Among 11 crystals of two elements, which one has a mean nearest-neighbour distance of 2.051 Å? The tolerance is 0.030 Å. Candidates are calculated one after another with PBEsol in the unnamed plane-wave code.

The table below lists the mean atomic mass of each candidate, which is already known.

```
candidate         mean atomic mass (u)
NbIr (P4/mmm)                      143
Ge3Sn5 (P-43m)                     101
Fe5Co (P-62m)                       56
Ta2N (P-31m)                       125
TaAl2 (P6_222)                      78
V3W (P4/mmm)                        84
Ga2O3 (P6_3/mmc)                    37
Au2Pd (I4/mmm)                     167
Mg3N2 (P6_3/mmc)                    20
SnSe2 (Pbca)                        92
NaIn2 (P6/mmm)                      84
```

The choice of candidates follows a trend seen in earlier results for crystals of two elements. In these, a higher mean atomic mass usually comes with a larger mean nearest-neighbour distance.

We start with TaAl2. The calculation gives 2.705 Å.

The target is lower than this result. A candidate with a lower mean atomic mass is therefore chosen. Mg3N2, at 20 u, gives 2.070 Å.

This is the crystal that was looked for. No further candidates need to be checked.